### Which of the point defects in crystals that contain copper has the wanted change in volume per atom

We seek, among 8 point defects in crystals that contain copper, a crystal whose change in volume per atom is 1.0 %, to within 0.1 %. Candidates are calculated one after another with optPBE-vdW in VASP. For each candidate, the distance to the site's neighbours is already known from previous calculations. The table below shows these values.

| candidate | crystal structure | defect | mean distance to neighbours (Å) |
|---|---|---|---|
| HfCu2Te3 | C2/m | Zn-doped, cell of 24 atoms | 2.879 |
| Cu2ZnSnSe4 | I-42m | 12.5% Ge | 2.521 |
| Mg2GaCuSe4 | I-42m | I-doped, cell of 40 atoms | 2.892 |
| CuBS2 | I-42d | Ag-doped, cell of 40 atoms | 2.459 |
| MgCu2SiS4 | Pmn2_1 | B-doped, cell of 32 atoms | 1.963 |
| Ga3CuAs2Te2 | P-4m2 | S-doped, cell of 32 atoms | 2.548 |
| CuIrGeS4 | Imma | Si-doped, cell of 28 atoms | 2.365 |
| CuAgHgGeTe4 | I-4 | In-doped, cell of 32 atoms | 2.838 |

The choice is guided by a trend seen in earlier results for point defects in crystals that contain copper. In these, the change in volume per atom is mostly larger where the distance to the site's neighbours is larger.

1. Starting with Si-doped CuIrGeS4, we obtain -1.2 %.
2. The result falls short of the target. We therefore turn to In-doped CuAgHgGeTe4, whose distance to the site's neighbours of 2.838 Å is larger. Its value is 1.0 %.

This meets the target of 1.0 % within the tolerance. The crystal sought has been found after two runs.